I want to find the biaxial strain in its plane at which Sb2Te2Se (single layer) has an electron affinity of 4.384 eV, within 0.020 eV. For this, I run PBEsol calculations in GPAW. I can run the calculations only at the following settings: 0, +1, +2 and +4 %.

I begin with a run at 0 % and obtain 4.155 eV. I began at the extreme setting of the range. That result fell short of the target, which leaves only the settings on one side. With +2 % I get 4.377 eV. The result lies within the tolerance. I end the search after two runs.